**The formation energy of crystals that contain yttrium and the search for a target value**

Among 11 crystals that contain yttrium, one with a formation energy of −0.658 eV/atom, within 0.100 eV/atom, is sought. Candidates are calculated one at a time with PBEsol in VASP. Each candidate comes with a known mean atomic mass:

| candidate | structure | mean atomic mass (u) |
|---|---|---|
| Cs2Y2S3O | Pm | 69.5 |
| YInGeSe4 | I-4m2 | 84.6 |
| LaYAu2Bi4 | P4mm | 182.2 |
| RbY2AgF8 | P2/m | 43.6 |
| CaYPS | P4/mmm | 48.0 |
| LaY2Sc3O9 | Cm | 39.7 |
| Y2Sc2InN5 | I4mm | 45.3 |
| YAg3Br6 | Fm-3m | 89.2 |
| YGaPb | P-62m | 121.9 |
| YTaSi2O8 | I-4m2 | 37.8 |
| YCu2Sn | Heusler | 83.7 |

Among crystals that contain yttrium, a higher mean atomic mass mostly goes with a higher formation energy, according to earlier results. The choice of candidate follows this.

The first candidate is YTaSi2O8, and its formation energy comes out as −3.073 eV/atom. That lies below the target. Choosing a higher mean atomic mass leads to YAg3Br6, at 89.2 u, which gives −0.646 eV/atom. Its result matches the target of −0.658 eV/atom within the tolerance, and the search stops after two runs.